This entry looks for the strain along [010] under uniaxial stress at which TiW (Cmmm) has a volume per atom of 15.501 Å³, within 0.010 Å³. The runs use PBEsol in VASP. The choice of setting is limited to -3, -1.5, 0, +1.5 and +3 %.

The first run, at 0 %, gives 15.636 Å³. The value so far is too high. It is known that stretching a crystal usually gives it more volume. The next setting is therefore -1.5 %. It gives 15.572 Å³.

The last two points, joined by a straight line, meet the target at about -3.2 %. The closest setting on offer is -3 %. There the value is 15.505 Å³. That is within the allowed distance from 15.501 Å³. The search is complete.